You want to know which of 10 crystals that contain zirconium comes to a density of 4.798 g/cm³, give or take 0.200 g/cm³. I work through them one at a time with MACE-MPA-0 in MACE 0.3.16.

I start from the known mean atomic mass of the candidates, listed here.

| candidate | structure | mean atomic mass (u) |
|---|---|---|
| Zr3HfSe8 | R-3m | 90 |
| Zr3Ta2Si3 | P6_3/mcm | 90 |
| Ca2ZrSnO6 | P4/mmm | 39 |
| Ba3Zr2TiO9 | P4/mmm | 52 |
| ZrTaW4N6 | P3m1 | 91 |
| BaCaZrTiO6 | F-43m | 41 |
| Zr2TiN3 | Immm | 45 |
| Mg2ZrTiO6 | I4/m | 28 |
| Zr2HfSiO8 | R-3m | 43 |
| Ca3ZrSn2O9 | Cmmm | 40 |

Among crystals that contain zirconium, a higher mean atomic mass mostly goes with a higher density, according to earlier results. That guides which candidate I try.

I start with Ba3Zr2TiO9, which gives 5.924 g/cm³.

That is too high, so I take a crystal with a lower mean atomic mass next: Zr2HfSiO8, whose mean atomic mass is 43 u. It gives 6.863 g/cm³.

The value for Zr2HfSiO8 moves away from the target, which shows that the mean atomic mass is not the whole story. Since the result lies above the target, I pick Mg2ZrTiO6, whose mean atomic mass is lower at 28 u. It gives 3.988 g/cm³.

A linear estimate places the target at a mean atomic mass near 32 u. Among the remaining crystals, Ca2ZrSnO6 with 39 u is closest. It gives 4.598 g/cm³.

This meets the target 4.798 g/cm³ within the tolerance, and the search ends with this crystal.